**Searching crystals that contain zinc for a chosen band gap**

We looked among 15 crystals that contain zinc for one whose band gap came to 1.96 eV, within 0.08 eV, calculating one candidate after another with PBE+rVV10L in VASP. Previous calculations supplied the starting point, namely the mean nearest-neighbour distance of each candidate, listed here.

```
candidate            mean nearest-neighbour distance (Å)
Zn2NCl (P3m1)                                      2.063
ZnGeO3 (R-3)                                       1.931
ZnSiO3 (R-3)                                       1.829
LaZn (CsCl type)                                   3.236
ZnHF (half-Heusler)                                2.140
Zn3P2 (Pn-3m)                                      2.461
Zn6Te3SeS2 (P31m)                                  2.449
SrZn2P2 (P-3m1)                                    2.579
SrZn2N2 (P-3m1)                                    2.246
MgZnO2 (P-4m2)                                     1.985
ZnNi3N (Pm-3m)                                     2.032
Zn2TeSe (P3m1)                                     2.522
SrZn2Sb2 (P-3m1)                                   2.845
ZnGeAs2 (I-42d)                                    2.469
ZnNi (CsCl type)                                   2.495
```

This rule held for crystals that contain zinc in earlier results: those with a larger mean nearest-neighbour distance mostly had a smaller band gap. It shaped the order of the search.

The search began with SrZn2Sb2, which gave 0.00 eV. The result fell short, so a crystal with a smaller mean nearest-neighbour distance came next. ZnHF, at 2.140 Å, gave 1.99 eV. This crystal met the target, and the search ended there.